## Screening crystals that contain copper for a chosen mean nearest-neighbour distance

The task is to find, among 9 crystals that contain copper, a crystal with a mean nearest-neighbour distance of 2.76 Å, give or take 0.02 Å. We compute the candidates one by one with rev-vdW-DF2 in CP2K 2026.2.

The mean atomic mass of each candidate is already known:

```
candidate            mean atomic mass (u)
Cs2CuBiCl6 (Fm-3m)                     75
GaCuS2 (I-42d)                         49
SrCu2Sb2 (P4/nmm)                      92
AlCu2Ag (F-43m)                        65
GaCuCl4 (C2/m)                         46
K2CuAsCl6 (Fm-3m)                      43
CuAgSnBi (P3m1)                       125
Ga3CuAs2Se2 (P-4m2)                    73
GaCuO2 (P6_3/mmc)                      41
```

For crystals that contain copper, those with a higher mean atomic mass mostly have a larger mean nearest-neighbour distance. We use this to choose the next candidate.

First candidate: AlCu2Ag, with 2.64 Å. Since the result is too low, the next candidate has a higher mean atomic mass: Cs2CuBiCl6, at 75 u, giving 2.77 Å. That is the crystal we were after. The search ends.